At which biaxial strain in the (001) plane does the longitudinal speed of sound of K2Te (antifluorite) reach 3.084 km/s, within 0.002 km/s? Calculations with PBEsol in Quantum ESPRESSO answer this. Runs are possible only at -2, -1, 0, +1 and +2 %.

The search begins at 0 %, with a result of 3.023 km/s. One point cannot show which way raises the value, so a second run is made at +2 %: 2.950 km/s. A straight line through the last two runs reaches the target at about −1.7 %. The nearest available setting, −2 %, gives 3.091 km/s. Since −2 % and 0 % bracket the target, −1 % is tried next and yields 3.085 km/s. This falls within the tolerance, so the search for 3.084 km/s ends with four runs.

Below, the runs appear in the sequence in which they were carried out.

```
strain (%)  longitudinal speed of sound (km/s)
0                                        3.023
2                                        2.950
−2                                       3.091
−1                                       3.085
```